Finding the share of C replaced by P at which TaC (rock salt) reaches a target lattice parameter a

We want the share of C replaced by P at which TaC (rock salt) has a lattice parameter a of 4.99 Å, give or take 0.03 Å. To find it we run LDA calculations with GPAW. What we have to work with is a fixed set of settings, namely 0, 25, 50, 75 and 100 %.

The first run is at 50 %, and it comes out at 4.72 Å. The value falls short, and with only one point we don't know which way to go. A second run at 25 % gives 4.57 Å. Drawing a straight line through the last two points puts the target near 95 %, so we go to 100 %, the closest available setting, and get 4.98 Å. So we have hit the target of 4.99 Å within the tolerance, and it took three runs in total.